For TiV3O8 (P2/m), we seek the pressure that yields a volume per atom of 9.262 Å³ to within 0.030 Å³, by means of PBEsol calculations in VASP 6.6.1. Runs are available exclusively at 0, 5, 10 and 15 GPa, and no intermediate settings were examined.

An initial run at 0 GPa yields 9.846 Å³.

The present value is too high. Because pressure lowers the volume per atom, the appropriate next setting is 5 GPa, and this yields 9.651 Å³.

A straight line through the last two runs reaches the target at approximately 15.0 GPa. The nearest available setting, 15 GPa, gives 9.257 Å³.

This value meets the target within the tolerance, and no further calculations are required.